### A wanted band gap among crystals that contain lead

Task: among 15 crystals that contain lead, find one with a band gap of 2.454 eV, within 0.100 eV. The band gap is calculated one candidate at a time with HSE03 in VASP. The crystal structures were relaxed beforehand with PBEsol. Candidates with their known mean atomic mass:

```
candidate,mean atomic mass (u)
Cs2SnPbI5Br (Pmmm),130.61
PbHCl (P6_3/mmc),81.22
Pb4SeS3 (R-3m),125.49
HfTiPb2O6 (P4mm),73.68
HfSnPb2O6 (Amm2),80.76
CsPbI2Br (P4/mmm),134.76
ZrPbSeO2 (P4/mmm),81.88
CaTi2PbO6 (P4/mmm),43.90
PbTiO3 (P4mm),60.61
Cs2Pb2Br3Cl3 (Pmmm),102.63
SrTi2PbO6 (P4/mmm),48.65
HgPbTeSe (R3m),153.59
Cs2Pb2Br3Cl3 (P4mm),102.63
PbTiO3 (R3m),60.61
Pb5Te4S (I4/mmm),157.85
```

The choice rests on earlier results for crystals that contain lead. There, the band gap is mostly smaller where the mean atomic mass is higher.

1. A first run on Cs2Pb2Br3Cl3 (Pmmm) returns a band gap of 2.072 eV.
2. Below target, so ZrPbSeO2 is chosen for its lower mean atomic mass of 81.88 u. It yields 1.350 eV.
3. Against the tendency, ZrPbSeO2 landed further from the target. Clearly mean atomic mass alone does not decide. To bring the value up, the next candidate has a lower mean atomic mass: CaTi2PbO6 (43.90 u). It returns 2.458 eV.

This is the crystal that was looked for.